A target ionisation energy among films that contain aluminium

I wanted to find which of 12 films that contain aluminium has an ionisation energy of 5.01 eV, within 0.10 eV, calculating the ionisation energy for one candidate at a time with PBE in SIESTA. Before these calculations, I relaxed all structures with PBEsol.

The band gap of each candidate is known from earlier calculations and is listed below.

```
candidate          crystal structure    film  band gap (eV)
AlInO3(11-20)                    R3c   7.7 Å           1.82
Sc2AlGaN4(11-20)                P3m1   8.3 Å           2.21
AlGaO3(001)                     C2/m   5.6 Å           2.13
Al6SbAs5(10-10)                 P31m  18.3 Å           1.35
Al3In2As4P(010)                 Imm2   4.1 Å           1.71
Sc3AlInN5(110)                  I4mm   6.7 Å           0.99
Al2GaIn2P5(11-20)                R3m   6.0 Å           0.57
ScAl2Ga3N6(10-10)               P31m   4.8 Å           1.78
AlGa4SbAs4(010)                   Cm   6.1 Å           0.17
MgAlInO4(11-20)                  R3m   6.6 Å           1.94
AlHO2(001)                      Pa-3   9.5 Å           4.32
Al6SbAs3P2(010)                   Cm  18.1 Å           0.67
```

For films that contain aluminium, earlier results show that a larger band gap mostly goes with a higher ionisation energy, and I choose the next candidate on that basis. I began with Al3In2As4P(010), whose ionisation energy I calculated as 5.13 eV. Since the value exceeds the target, I took Al6SbAs5(10-10), whose band gap is smaller at 1.35 eV. The result was 5.00 eV. This is the crystal the search was meant to find, and no further candidates need checking.